Which biaxial strain in the (0001) plane gives ZnAl (R-3m) a volume per atom of 16.33 Å³, to a tolerance of 0.02 Å³? Runs with PBE in GPAW 26.7.0 settle the question. Results can be obtained at 0, +1, +2 and +3 % and at no other setting.

The search begins at 0 %, which gives 15.85 Å³.
The last value was too low, and stretching a crystal usually gives it more volume. Accordingly, +1 % is tried next and yields 15.97 Å³.
The last step went the right way but not far enough, so the next run is at +3 %, further on. It gives 16.32 Å³.
That result lies within the tolerance, and the search is complete.

For reference, the runs are set out below in the order in which they were made.

| strain (%) | volume per atom (Å³) |
|---|---|
| 0 | 15.85 |
| 1 | 15.97 |
| 3 | 16.32 |